Which of 8 crystals that contain sodium reaches a mean nearest-neighbour distance of 2.1382 Å, within 0.0300 Å? We compute candidates one by one using PW91 in ABINIT 10.8.3.

Known beforehand for all candidates, the mean atomic mass is:

| candidate | structure | mean atomic mass (u) |
|---|---|---|
| NaH | rock salt | 12 |
| NaLiH2 | P4/mmm | 8 |
| Na6BiP | R-3m | 47 |
| Na3LiH4 | Pm-3m | 10 |
| Na3SI | Pm-3m | 46 |
| Na3SI | R3m | 46 |
| NaCuCl2 | P4/mmm | 39 |
| NaLi3H4 | Pm-3m | 6 |

The choice follows a trend from earlier results: in crystals that contain sodium, the mean atomic mass and mean nearest-neighbour distance mostly rise together, so a higher mean atomic mass points to a larger mean nearest-neighbour distance.

The calculation for Na3SI (R3m), our first pick, gives 2.8714 Å. That is too high, so we move to a crystal with a lower mean atomic mass: NaLi3H4, at 6 u. It gives 2.1491 Å. This crystal fits 2.1382 Å, so the search closes after two runs.